At which share of Se replaced by S does the lattice parameter b of Ga2AgAsSe2 (I-4m2) reach 5.591 Å, within 0.008 Å? Calculations with PBEsol in VASP 6.6.1 answer this. Calculations can be done at 0, 25, 50, 75 and 100 % and at no other setting.

The first value, obtained at 0 %, is 5.640 Å.
A value that is too high at the outermost setting leaves a single direction open. The search therefore continues with 50 % and obtains 5.555 Å.
A straight line through the last two runs reaches the target at about 29 %. The nearest setting available is 25 %, which gives 5.594 Å.
This agrees with 5.591 Å to within the tolerance, and the search is complete.